Which of 9 crystals that contain potassium has a band gap of 4.78 eV, within 0.20 eV? To find out, we calculate the band gap with PBE+D4 in CP2K 2026.2, one candidate at a time. For each candidate, the volume per atom is known from previous calculations. These values are collected here.

| candidate | structure | volume per atom (Å³) |
|---|---|---|
| RbKBi2O4 | C2 | 20.55 |
| K3SbS4 | I-43m | 28.51 |
| Cs2KAgF6 | Fm-3m | 20.42 |
| K4LiAlF8 | C2/m | 15.03 |
| K2NaBiF6 | P4/mmm | 19.56 |
| K5Sr2Sb3 | I4/mmm | 41.96 |
| K4LiGaF8 | C2/m | 15.60 |
| KMgF3 | cubic perovskite | 13.43 |
| KLiBr3 | R-3c | 28.02 |

To choose among the candidates, we relied on a trend seen in earlier results for crystals that contain potassium: a larger volume per atom mostly goes with a smaller band gap. We start with Cs2KAgF6. Its band gap is 0.00 eV. That is too low. The next candidate should have a smaller volume per atom, so we choose KMgF3, with 13.43 Å³, and obtain 6.87 eV. A straight line through the last two results puts the target at a volume per atom of about 15.56 Å³. Of the candidates left, K4LiGaF8 comes nearest, with 15.60 Å³, and it gives 4.67 eV. This crystal fulfils the target of 4.78 eV. It is the one we were looking for, found after three runs.